Step by step: choosing the pressure for a wanted mean nearest-neighbour distance in PbTiO3 (cubic perovskite)

In this example we wanted to know at which pressure the mean nearest-neighbour distance of PbTiO3 (cubic perovskite) reached 2.1050 Å, within 0.0030 Å. We answered this with WC calculations in GPAW. We could only run calculations at 0, 4, 8 and 12 GPa, so we limited the search to these settings.

As a starting point we chose 0 GPa. The result was 2.1243 Å. At this point the value was too high. We knew that pressure usually brings the atoms closer together, so we chose 8 GPa as the next setting, on the side that this pointed to. It gave 2.0974 Å. A straight line through the last two runs reached the target at about 5.7 GPa. The nearest setting available was 4 GPa, which gave 2.1102 Å. Neither 4 GPa nor 8 GPa gave a result within the tolerance, although the target of 2.1050 Å fell between them, and no setting lay between these two. The best we could do was 4 GPa, at 2.1102 Å. Drawing a straight line between the two results, we estimated that the target would be reached at about 5.6 GPa.